We search for the strain along [001] under uniaxial stress that sets the minimum direct gap of Si3Sn3N8 (Pm) to 3.12 eV within 0.01 eV. Each run uses HSE06 in VASP. Calculations are available only at -1.6, -0.8, 0, +0.8 and +1.6 %.

The initial setting is 0 %. It yields 3.05 eV. The result lies below the target. A second run at -0.8 % is needed to find the direction. It yields 3.09 eV.

Fitting a straight line to the last two points gives roughly -1.40 %. The nearest setting we can use is -1.6 %. It returns 3.12 eV. It matches 3.12 eV within the tolerance. The search ends after three runs.

The following table records each run in the sequence in which it was carried out.

\begin{tabular}{lr}
\hline
strain (\%) & minimum direct gap (eV) \\
\hline
0 & 3.05 \\
-0.8 & 3.09 \\
-1.6 & 3.12 \\
\hline
\end{tabular}